The biaxial strain in the (0001) plane at which MgI2 (CdI2 type) reaches a target minimum direct gap

We look for the biaxial strain in the (0001) plane that brings the minimum direct gap of MgI2 (CdI2 type) to 3.76 eV within 0.02 eV, using optB88-vdW in SIESTA. Runs are possible at -1.6, -0.8, 0, +0.8 and +1.6 %, and at no other setting.

At +1.6 %, the first calculation yields 3.37 eV. The run at the extreme setting returns a value below the target. This leaves settings on one side only, and the next candidate there is +0.8 %. It yields 3.50 eV. The linear estimate from the last two runs points to about −0.80 %. We run at −0.8 %, the closest available setting, and obtain 3.75 eV. The run at −0.8 % gives 3.75 eV and meets the target.

The following table collects the runs in the sequence in which they are carried out.

```
strain (%)	minimum direct gap (eV)
1.6	3.37
0.8	3.50
-0.8	3.75
```